The pressure at which the lattice parameter c of RbPbI2Br (Pmmm) comes to 8.2594 Å, within 0.0200 Å, is sought. Calculations were performed with r2SCAN in GPAW. No settings other than 0, 1.5, 3 and 6 GPa were considered in the calculations.

The first run, at 1.5 GPa, gives 8.3411 Å. The next run used 6 GPa, which gave 8.1533 Å. This setting was chosen on the side indicated by physics, since pressure usually shortens the lattice parameters and the preceding value was too high. The last two runs, joined by a straight line, place the target at about 3.5 GPa. At 3 GPa, the nearest setting available, 8.2621 Å is obtained. The target 8.2594 Å is thereby reached within the tolerance, and no further runs were made.